We calculate the density of 10 crystals that contain nickel one by one with PW91 in GPAW until one reaches 8.470 g/cm³ within 0.300 g/cm³.

The following table gives the known mean atomic mass for each candidate.

```
candidate    structure  mean atomic mass (u)
LiNiIO6           P312                  32.1
LiNiBrO6          P312                  26.8
AlNiAg            I4mm                  64.5
VNi3            I4/mmm                  56.8
HfNi2      cubic Laves                  98.6
NiSi         CsCl type                  43.4
NiPdRuSi6         P3m1                  48.3
NiRu            P4/mmm                  79.9
NiP2              C2/c                  40.2
TaNi2Si           P4mm                  81.6
```

The choice follows a trend from earlier results for crystals that contain nickel: where the mean atomic mass is higher, the density is mostly higher.

We start with NiSi, which gives 6.259 g/cm³. We are below the target and move to a higher mean atomic mass: VNi3, at 56.8 u, yields 8.384 g/cm³. This crystal is the one the search looks for, so it ends here.